This search looks among 13 lead-doped crystals that contain oxygen for a change in volume per atom of 4.300 % within 0.100 %. Each candidate is calculated in turn with PET-OMAD-S in UPET.

Earlier calculations already provide distance to the site's neighbours for all candidates, summarised in this table.

```
candidate  crystal structure                      defect  mean distance to neighbours (Å)
LiTa2AgO6                 R3  Pb-doped, cell of 40 atoms                           2.5379
Zr5Ga3O             P6_3/mcm  Pb-doped, cell of 36 atoms                           2.8458
GaCuSn2O6                 R3  Pb-doped, cell of 40 atoms                           2.4143
BaSnO3      cubic perovskite  Pb-doped, cell of 35 atoms                           2.9318
AlAgO2              P6_3/mmc  Pb-doped, cell of 32 atoms                           2.2925
Ga2CdO4               spinel  Pb-doped, cell of 28 atoms                           2.2599
Sr2GaSbO6             P4/mbm  Pb-doped, cell of 40 atoms                           2.1359
LiAg2AsO4              I-42m  Pb-doped, cell of 32 atoms                           2.5046
InAgO2                  R-3m  Pb-doped, cell of 28 atoms                           2.2820
NaPd3O4                Pm-3n  Pb-doped, cell of 32 atoms                           2.4168
RuBiO3                   R3c  Pb-doped, cell of 30 atoms                           2.5727
BiVO4                 I4_1/a  Pb-doped, cell of 24 atoms                           2.4944
Ga2O3                   R-3c  Pb-doped, cell of 40 atoms                           2.2246
```

Guiding the choice is a rule from earlier results for lead-doped crystals that contain oxygen: as distance to the site's neighbours rises, change in volume per atom mostly falls.

The first candidate is Pb-doped Zr5Ga3O, with a change in volume per atom of 1.387 %.

The value lies below the target. A candidate with a smaller distance to the site's neighbours is needed. Pb-doped GaCuSn2O6, at 2.4143 Å, gives 3.778 %.

Joining the last two results by a straight line gives a distance to the site's neighbours of about 2.3201 Å. Pb-doped AlAgO2, with 2.2925 Å, is nearest among those left and yields 2.206 %.

This moved away from the target. Clearly distance to the site's neighbours is not the only factor, as Pb-doped AlAgO2 shows, and the search continues. Since the result is too low, Pb-doped Sr2GaSbO6 is chosen next for its smaller distance to the site's neighbours of 2.1359 Å, and it gives 4.267 %.

Being within the tolerance, this crystal concludes the search.